**Effective electron mass of crystals of space group P1: screening for a target value**

A crystal with an effective electron mass of 0.413 mₑ (tolerance 0.030 mₑ) is sought among 12 crystals of space group P1. Each candidate is calculated in turn, using PBE in GPAW 26.7.0. From earlier calculations, the band gap is available for every candidate. These values are tabulated below.

<table>
<tr><th>candidate</th><th>band gap (eV)</th></tr>
<tr><td>Al3Ga5Te2Se2S4</td><td>1.20</td></tr>
<tr><td>TiSiSnO6</td><td>3.46</td></tr>
<tr><td>YInSiGeO7</td><td>3.13</td></tr>
<tr><td>Mg4SiGe3N8</td><td>2.96</td></tr>
<tr><td>SiGe3C2S2O2</td><td>1.78</td></tr>
<tr><td>In2CuSe3Br</td><td>0.56</td></tr>
<tr><td>Al4Sb2AsP</td><td>0.80</td></tr>
<tr><td>MgZnGeSnN4</td><td>1.23</td></tr>
<tr><td>Ga4SeS5</td><td>1.41</td></tr>
<tr><td>Mg2Zn2TeSeS2</td><td>1.45</td></tr>
<tr><td>SiGeTeS3</td><td>1.45</td></tr>
<tr><td>NaAg3Ge2S6</td><td>0.78</td></tr>
</table>

The selection was guided by earlier results for crystals of space group P1, according to which those with a larger band gap mostly have a larger effective electron mass. The search begins with In2CuSe3Br, which gives 0.164 mₑ. The value falls short of the target. A larger band gap is chosen, that of MgZnGeSnN4 (1.23 eV), giving 0.146 mₑ. MgZnGeSnN4 does not follow the rule of thumb: its result moved away from the target. Factors besides the band gap matter. Search continued. Since the result is too low, SiGe3C2S2O2 follows, its band gap being larger at 1.78 eV. It gives 0.435 mₑ. This result meets the target of 0.413 mₑ, so the crystal sought has been found, after three runs.